Goal: among 8 crystals that contain oxygen, find one whose density is 7.435 g/cm³, allowing 0.100 g/cm³ either way. We run PBE in VASP for one candidate at a time.

For each candidate the mean atomic mass is already available:

```
candidate   structure  mean atomic mass (u)
Zr3Hf3N4O6         Cm                  60.1
SrTiSnPbO6      F-43m                  55.7
BaCaHf2O6       I-42m                  63.0
KSbP2O8           R-3                  29.2
ZrTiSi2O8         I-4                  26.9
ScBiTeO2         I4mm                  82.7
BaSrVSbO6          Pm                  49.4
BaSrZr2O6       Fm-3m                  50.3
```

Earlier results for crystals that contain oxygen show that those with a higher mean atomic mass mostly have a higher density. We use that to pick the next candidate. First up is BaSrZr2O6, with a density of 5.632 g/cm³. The result is below the target, so we move to a higher mean atomic mass and try BaCaHf2O6, at 63.0 u. It gives 7.498 g/cm³. So this crystal matches within the tolerance, and the search stops here.